This search addresses the thickness of a film with (100) faces at which NiPdGe (P4/nmm) attains a mean nearest-neighbour distance of 2.3860 Å (tolerance 0.0005 Å), using UPET 0.3.1 at the PET-OMAD-S level. The accessible settings were limited to 3.6, 5.5, 7.3 and 9.1 Å, and no intermediate values were considered.

The search is started at 5.5 Å, where 2.3870 Å is obtained. This exceeds the target, and with only one run available the direction of change is unknown. A run at 3.6 Å gives 2.4113 Å.

Since the previous step increased the deviation, a run on the opposite side, at 9.1 Å, is performed and gives 2.3836 Å. The results at 5.5 Å and 9.1 Å lie on either side of the target, so 7.3 Å is chosen next. It yields 2.3858 Å. The target of 2.3860 Å is thus met within the tolerance, and no further runs were required.